### MnB2 (R-3m): choice of share of Mn replaced by W for a target volume per atom

Question: which share of Mn replaced by W brings the volume per atom of MnB2 (R-3m) to 7.498 Å³, within 0.090 Å³? Method: SevenNet-l3i5 in SevenNet 0.13.0. Runs are available only at 0, 50, 75 and 100 %.

The first calculation is done at 75 %. It gives 9.022 Å³. The value lies above the target. A second point is needed. At 50 %, the result is 8.729 Å³. The last change moved the value the right way. Going further, to 0 %, gives 7.555 Å³. That meets the target. The answer is 0 %, with 7.555 Å³.

All runs described above are listed below in the order they were made.

| share replaced (%) | volume per atom (Å³) |
|---|---|
| 75 | 9.022 |
| 50 | 8.729 |
| 0 | 7.555 |